The question here is at which strain along [110] under uniaxial stress the c-axis lattice thermal conductivity at 300 K of SiO2 (rutile) reaches 123.09 W/(m K), within 1.00 W/(m K). We answer it with PBEsol calculations in Quantum ESPRESSO 7.5. Only a fixed set of settings is available for runs, namely -2, -1, 0, +1 and +2 %.

Our first run is at 0 %, with a result of 114.32 W/(m K).

That is too low, and from one run we cannot tell which way to go, so the second run is at +2 %. It gives 95.38 W/(m K).

The last two runs, joined by a straight line, point to about -0.9 %. So we take -1 %, the closest available setting, which gives 119.76 W/(m K).

Going further in the same direction, the run at -2 % gives 122.47 W/(m K).

This is close enough to the target of 123.09 W/(m K), which ends the search after four runs.